We seek, among 10 films with (110) faces, a crystal with an electron affinity of 4.27 eV. A deviation of 0.10 eV is accepted. Each candidate is calculated separately with WC, using GPAW 26.7.0. The structures used here come from an earlier relaxation with PBE.

For each candidate, the band gap has already been calculated. We collect these values here.

<table>
<tr><th>candidate</th><th>crystal structure</th><th>film</th><th>band gap (eV)</th></tr>
<tr><td>Pb2SeS(110)</td><td>P4/mmm</td><td>12.2 Å</td><td>1.0</td></tr>
<tr><td>CaSO4(110)</td><td>F-43m</td><td>9.1 Å</td><td>4.2</td></tr>
<tr><td>ZnTe(110)</td><td>zinc blende</td><td>10.9 Å</td><td>1.6</td></tr>
<tr><td>K2BrCl(110)</td><td>P4/mmm</td><td>13.1 Å</td><td>4.6</td></tr>
<tr><td>Ga3B2N5(110)</td><td>–</td><td>8 Å, B at the surface</td><td>1.0</td></tr>
<tr><td>GaP(110)</td><td>zinc blende</td><td>9.7 Å</td><td>1.0</td></tr>
<tr><td>GaAs(110)</td><td>zinc blende</td><td>8.2 Å</td><td>1.1</td></tr>
<tr><td>SiO2(110)</td><td>C222_1</td><td>13.2 Å</td><td>1.6</td></tr>
<tr><td>ZnSe2(110)</td><td>Pa-3</td><td>9.0 Å</td><td>0.8</td></tr>
<tr><td>PbS(110)</td><td>rock salt</td><td>8.5 Å</td><td>1.3</td></tr>
</table>

The choice is guided by a trend. For films with (110) faces, those with a larger band gap mostly show a smaller electron affinity. We begin with K2BrCl(110). The result is 1.51 eV. The result lies below the target. We therefore turn to a crystal with a smaller band gap: GaAs(110), at 1.1 eV. Its value is 3.85 eV. This is too low. The next candidate should have a smaller band gap. We take ZnSe2(110), with a band gap of 0.8 eV. It gives 4.36 eV. This meets the target. The value for ZnSe2(110) is 4.36 eV, close enough to 4.27 eV. The search took three runs.